# Finding the share of Si replaced by Ge that gives Si3SnO8 (C2/m) a chosen band gap

In this part I wanted to find out at which share of Si replaced by Ge the band gap of Si3SnO8 (C2/m) reaches 4.42 eV, within 0.10 eV. To answer this I ran calculations with HSE06@PBE in GPAW. All structures were taken from an earlier relaxation with PBEsol. Only 0, 33.3, 66.7 and 100 % could be used as settings in my runs.

My first run, at 0 %, gave 5.37 eV.

The starting setting was already at the limit of the range, and the value was too high, so only one direction was left to search. The run with 33.3 % gave 4.40 eV.

The run at 33.3 % gave 4.40 eV, which is close enough to 4.42 eV. In total I needed two runs.